Setting the density of Mo2SeS3 (P3m1) through adjustment of the biaxial strain in the (0001) plane

This section determines, by rev-vdW-DF2 calculations in VASP, the biaxial strain in the (0001) plane that brings the density of Mo2SeS3 (P3m1) to 5.360 g/cm³ with a tolerance of 0.010 g/cm³. The available runs are restricted to -0.8, 0, +0.8 and +1.6 %.

A first calculation at 0 % returns 5.502 g/cm³. The value so far is too high. Since stretching a crystal usually lowers its density, the next setting lies on the side this indicates, and +1.6 % gives 5.366 g/cm³. The target is reached to within tolerance, and the search ends.